Searching among crystals that contain titanium for a crystal with a chosen maximum zone-centre phonon frequency without LO shift

The question here is which of 15 crystals that contain titanium has a maximum zone-centre phonon frequency without LO shift of 691.8 cm⁻¹, within 20.0 cm⁻¹. The maximum zone-centre phonon frequency without LO shift is calculated for one candidate at a time with MACE-MPA-0 in MACE 0.3.16. For each candidate, the volume per atom is known from previous calculations. The values are as follows.

\begin{tabular}{lrr}
\hline
candidate & structure & volume per atom (Å³) \\
\hline
Mg2TiGeO6 & P4/mmm & 10.84 \\
TiTa2NbO8 & Cmmm & 11.77 \\
TiFeSn & half-Heusler & 18.05 \\
Ti12TlCd2Sn & P-6m2 & 17.99 \\
Ti5NbC2N2 & C2 & 11.76 \\
Hf2Ti5NbSi8 & Pmm2 & 15.60 \\
Mg2TiGeS6 & R3 & 19.51 \\
NaLaTi2O6 & Amm2 & 11.99 \\
PbTiO3 & cubic perovskite & 12.56 \\
CaEuTi2O6 & P4/mmm & 12.03 \\
TiAlO3 & R3c & 9.62 \\
Ti2Si3C5 & R3m & 11.66 \\
Ti5AlRuC3 & R3m & 12.68 \\
TiTaNbRu3 & P4mm & 15.60 \\
Ti3MoN2 & Imm2 & 12.55 \\
\hline
\end{tabular}

Since, among crystals that contain titanium, the maximum zone-centre phonon frequency without LO shift has mostly been lower where the volume per atom is larger, the workflow takes this into account when choosing the next candidate. Starting the search, TiFeSn is calculated first and gives 183.4 cm⁻¹. This is too low, so the next candidate should have a smaller volume per atom. The choice is Ti2Si3C5, whose volume per atom is 11.66 Å³, and it gives 763.1 cm⁻¹. Following a straight line through the previous two results, the target should lie at a volume per atom near 12.45 Å³. Of the crystals not yet calculated, Ti3MoN2 (12.55 Å³) is closest, giving 566.1 cm⁻¹. From the last two points, a linear estimate suggests a volume per atom of roughly 11.98 Å³. The candidate nearest to this is NaLaTi2O6, with 11.99 Å³, and its result is 782.0 cm⁻¹. Since the result lies above the target, a crystal with a larger volume per atom is taken next: CaEuTi2O6, at 12.03 Å³, which gives 701.8 cm⁻¹. Since the result lies within the tolerance around the target of 691.8 cm⁻¹, this crystal is the one sought, and the search is complete.